The aim was to identify the share of Se replaced by Te at which NbSeS (single layer) has a lattice parameter a of 3.45 Å, within 0.01 Å. To this end, r2SCAN calculations were carried out with the unnamed code. No runs are possible at settings other than 0, 33.3, 66.7 and 100 %.

A first run at 0 % gave 3.42 Å.

The first run was performed at an end of the range of settings and fell short of the target. The remaining candidates therefore lay on one side only, and the calculation was repeated with 33.3 %, giving 3.45 Å. This is within the tolerance, and the search was therefore ended.